Task: among 10 crystals that contain titanium, find one with a degree of spin polarisation near the Fermi level of 16 %, within 3 %. The degree of spin polarisation near the Fermi level is calculated one candidate at a time with PW91 in GPAW 26.7.0. The crystal structures were relaxed beforehand with PBE. Candidates with their known mean atomic mass:

| candidate | mean atomic mass (u) |
|---|---|
| TiGa3O6 (R3) | 35 |
| TiCo4W (F-43m) | 78 |
| CsTiCl3 (P6_3/mmc) | 57 |
| TiIn3O6 (R3) | 49 |
| TiAl3O6 (R3) | 22 |
| ZrTiCoSi2 (I-4m2) | 51 |
| TiVO4 (I-4m2) | 27 |
| HfTiCoSi2 (I-4m2) | 68 |
| LaTiRuSnO6 (F-43m) | 50 |
| TiVCrN3 (P3m1) | 32 |

In earlier results on crystals that contain titanium, mean atomic masses and degrees of spin polarisation near the Fermi level mostly move in opposite directions: a higher mean atomic mass, a lower degree of spin polarisation near the Fermi level. That guides the choice. First up: TiIn3O6. Result: 21 %. Too high. A crystal with a higher mean atomic mass comes next: ZrTiCoSi2, at 51 u. It gives 40 %. The result for ZrTiCoSi2 moved away from the target, against the rule of thumb. Mean atomic mass is not all that counts. To bring the value down, the next candidate has a higher mean atomic mass: HfTiCoSi2 (68 u). It returns 37 %. The last result is above the target, so the search moves to a higher mean atomic mass. TiCo4W, with 78 u, gives 16 %. Done in four runs: this crystal is the one that was looked for.